AlGaInP3 (P3m1): solving for the thickness of a film with (11-20) faces at a wanted ionisation energy

For AlGaInP3 (P3m1), I searched for the thickness of a film with (11-20) faces that gives an ionisation energy of 5.41 eV within 0.01 eV, using PBEsol in the unnamed code. The setting can only take the values 4, 5.9, 7.9 and 9.9 Å.

First run, at 4 Å: 5.69 eV. Too high at the extreme setting means the remaining settings are all on one side. The next run uses 7.9 Å and returns 5.47 eV. Continuing in the same direction to 9.9 Å gives 5.40 eV. The target was 5.41 eV, and this result is within the tolerance, which ends the search.